To find the strain along [11-20] under uniaxial stress at which AlPO4 (P3_221) has a density of 2.598 g/cm³ (within 0.006 g/cm³), I did a series of PBEsol runs with VASP. Bear in mind that the only settings available for runs are -4.5, -3, -1.5 and 0 %.

A first calculation at -4.5 % came out at 2.646 g/cm³. Because stretching a crystal usually lowers its density, a value that is too high tells you which side of the range to search. I therefore went to -3 % and got 2.615 g/cm³. A straight line through the last two runs reaches the target at about -2.2 %. The nearest available setting is -1.5 %, which gave 2.585 g/cm³. None of the available settings gets within the tolerance. The target of 2.598 g/cm³ sits between the results for -3 % and -1.5 %, adjacent settings, and the better of them is -1.5 % with 2.585 g/cm³. A linear interpolation suggests the target would be reached at about -2.1 %.